The aim was a lattice parameter a of 5.37 Å for Na2TiO3 (C2/c), within 0.01 Å, by varying the share of Ti replaced by Sn. Calculations used PBEsol in the unnamed code. Only 0, 25, 50, 75 and 100 % are available as settings for the runs.

The first run, at 75 %, gives 5.49 Å. This is too high. To find the direction, we made a second run at 100 %, which gives 5.55 Å. The linear estimate is 25 %. The nearest setting we can use is 25 %. It gives 5.37 Å. At 25 %, the value of 5.37 Å meets the target of 5.37 Å.